At which biaxial strain in the (110) plane does the in-plane stress of In2Ge2O7 (Fd-3m) come to 2.73 GPa, to within 0.30 GPa? Calculations with PBE in the unnamed plane-wave code are used to find out. Only the settings -1, -0.5, +0.5 and +1 % can be run.

A first calculation at +0.5 % yields 1.46 GPa.

The last value is too low. Because more stretching needs more tensile stress, the search moves to +1 %. The result there is 2.82 GPa. The deviation from the target is within the tolerance, which ends the search.